# Searching crystals that contain aluminium for a wanted maximum zone-centre phonon frequency without LO shift

This entry follows a search through 11 crystals that contain aluminium for a maximum zone-centre phonon frequency without LO shift of 401.25 cm⁻¹, within 10.00 cm⁻¹. Each candidate is calculated in turn with PBE, using VASP. The mean nearest-neighbour distance of every candidate is already known from earlier calculations:

| candidate | structure | mean nearest-neighbour distance (Å) |
|---|---|---|
| Ga3AlAs4 | Amm2 | 2.485 |
| AlGa3InSb5 | Imm2 | 2.717 |
| Al4Co3Rh | Im-3m | 2.508 |
| ScAlO3 | R-3 | 1.928 |
| MgAlGaSe4 | R3m | 2.502 |
| LaLuAl2O6 | P4/mmm | 2.012 |
| La2ScAlO6 | R-3 | 2.046 |
| AlCo | CsCl type | 2.470 |
| Al2S3 | R-3c | 2.391 |
| AlIn3Sb2P2 | Amm2 | 2.595 |
| Al2Ga3As5 | R3m | 2.484 |

Among crystals that contain aluminium, a larger mean nearest-neighbour distance has mostly gone with a lower maximum zone-centre phonon frequency without LO shift in earlier results, and the search uses that as a guide. We start with AlCo, which gives 327.31 cm⁻¹. The result is below the target, so the next candidate should have a smaller mean nearest-neighbour distance. Al2S3, with 2.391 Å, comes out at 394.34 cm⁻¹. This is the crystal the search was after, found after two runs.